### Searching among crystals of space group P6_3/mmc for a chosen minimum direct gap

We look for a crystal with a minimum direct gap of 1.796 eV, within 0.050 eV, among 9 crystals of space group P6_3/mmc. Each candidate is calculated separately with r2SCAN, using GPAW. Before these calculations, all structures were relaxed with PBE+D3(BJ). The mean atomic mass of each candidate is known beforehand and appears in the table below.

```
candidate  mean atomic mass (u)
InTe                        121
WO2                          72
InSe                         97
InS                          73
GaS                          51
MoSe2                        85
WS2                          83
MoS2                         53
WSe2                        114
```

Among crystals of space group P6_3/mmc, a higher mean atomic mass has mostly gone together with a smaller minimum direct gap in earlier results, and the search uses this as a guide.

1. The search starts with InS. Its calculated minimum direct gap is 1.192 eV.
2. As the result falls short of the target, we turn to a crystal with a lower mean atomic mass, namely MoS2 (53 u), which yields 1.806 eV.

Its result matches the target of 1.796 eV within the tolerance, so the search stops after two runs with this crystal.